We ask what biaxial strain in the (001) plane brings the mean nearest-neighbour distance of CoNi3Si8 (Pmmm) to 2.2795 Å, allowing a deviation of 0.0020 Å. The answer is sought through calculations with r2SCAN in the unnamed code. The search is confined to the settings -2, -1, 0, +1 and +2 %, since these are the only ones at which a run can be made.

We begin at 0 %, where the calculation gives 2.3006 Å. It is known that stretching a crystal usually moves its atoms apart. With the current value too high, this fixes the side on which the search must continue, and the run with -1 % returned 2.2926 Å. The last two runs, joined by a straight line, suggest that the target is reached at about -2.6 %. We therefore take -2 %, the nearest setting, and obtain 2.2805 Å. This meets the target 2.2795 Å within the tolerance, which concludes the search after three runs.